Using r2SCAN+D3(BJ) in the unnamed code, we calculate the effective electron mass of 9 crystals of space group Cmmm one by one until we find an effective electron mass of 0.485 mₑ within 0.020 mₑ.

From earlier calculations we have the following values of band gap for the candidates.

| candidate | band gap (eV) |
|---|---|
| BaSrHf2O6 | 4.2 |
| SnSiO4 | 3.1 |
| ZrGeO4 | 2.0 |
| TiSiO4 | 1.5 |
| SnBr2F2 | 1.9 |
| GaAuF4 | 0.7 |
| HfGeO4 | 2.3 |
| ScAuF4 | 1.2 |
| AlAuF4 | 0.9 |

Previous results for crystals of space group Cmmm indicate that the effective electron mass is mostly smaller when the band gap is larger. That helps us choose among the candidates.

We start with TiSiO4 and obtain 0.922 mₑ.

The value exceeds the target. Next is BaSrHf2O6, with a larger band gap, namely 4.2 eV. The calculation gives 0.493 mₑ.

That makes it the crystal we set out to find.